**Selenium-doped crystals: looking for a suitable substitution energy**

Among 10 selenium-doped crystals, the aim was to find one whose substitution energy is 3.4 eV, give or take 0.2 eV. Each candidate was calculated in turn with SevenNet-l3i5, using SevenNet.

The table below gives the change in volume per atom for each candidate, taken from earlier calculations.

```
candidate  crystal structure                                                                defect  change in volume (%)
TiAl2O5                 Cmcm                                            Se-doped, cell of 48 atoms                  5.31
Cu3TeS3Cl                R3m  Se-doped, +0.8% biaxial strain in the (0001) plane, cell of 32 atoms                 -0.25
Cu2ZnSnS4              I-42m                                            Se-doped, cell of 32 atoms                  1.66
CuAsS                   Pnma                                            Se-doped, cell of 24 atoms                  1.41
SrCuSb              P6_3/mmc                                            Se-doped, cell of 24 atoms                 -0.82
Ti2AlN              P6_3/mmc                                            Se-doped, cell of 32 atoms                  4.82
InAlN2                   R3m                                            Se-doped, cell of 28 atoms                  4.76
NiPS                   P2_13                                            Se-doped, cell of 24 atoms                  1.26
Ca3SbN                 Pm-3m                                            Se-doped, cell of 35 atoms                 -0.33
MnS                     R-3m                                            Se-doped, cell of 28 atoms                  1.54
```

Within selenium-doped crystals, earlier results point to a higher substitution energy for those with a larger change in volume per atom in most cases, so I used that as a guide.

I started with Se-doped Ca3SbN, which came out at -0.7 eV.

Being below the target, this pointed towards a larger change in volume per atom, so I took Se-doped InAlN2 next, with a change in volume per atom of 4.76 %, and got 1.9 eV.

Too low, so I moved to a crystal with a larger change in volume per atom, namely Se-doped TiAl2O5 (5.31 %), which gave 5.5 eV.

A linear estimate based on the last two runs points to a change in volume per atom of about 4.99 %, so I took Se-doped Ti2AlN, whose change in volume per atom of 4.82 % is the nearest remaining. It gave 3.5 eV.

So this is the crystal in question, and the search ended after four runs.